Calculations with rigid-ion Morse, run in LAMMPS, were set up to find the biaxial strain in the (0001) plane at which the minimum optical phonon frequency of MgZnO2 (P3m1) reached 148 cm⁻¹, give or take 1 cm⁻¹. Only a fixed set of settings was available for the simulations: 0, +0.5, +1 and +1.5 %.

Starting at +1.5 %, the calculation returned 150 cm⁻¹. The first run had used the setting at one end of the range, and its value came out too high. That left only settings on one side, so the next run used +0.5 %, which gave 140 cm⁻¹. Since +0.5 % and +1.5 % bracketed the target, +1 % was tried next and gave 145 cm⁻¹. Neither of the two neighbouring settings, +1 % and +1.5 %, gave a result within the tolerance, even though 148 cm⁻¹ lay between their values. The best of them was +1.5 %, with 150 cm⁻¹. A straight line between the two results met the target at roughly +1.30 %.